Target: a density of 6.16 g/cm³ for MoSeS (P3m1), within 0.01 g/cm³. Setting: biaxial strain in the (0001) plane. Method: PBE+D3(BJ) in VASP. Calculations are available only at -0.5, 0, +0.5 and +1 %.

A first run at −0.5 % yields 6.26 g/cm³. The current result is too high. It is known that stretching a crystal usually lowers its density. The search therefore moves to 0 %, which gives 6.21 g/cm³.

The last two runs suggest, by a straight line, about +0.50 %. The closest setting we can use is +0.5 %. It yields 6.16 g/cm³. The target is reached within the tolerance. In total, three runs were made.

The table below lists all runs in the order in which they were made.

```
strain (%)  density (g/cm³)
−0.5                   6.26
0                      6.21
0.5                    6.16
```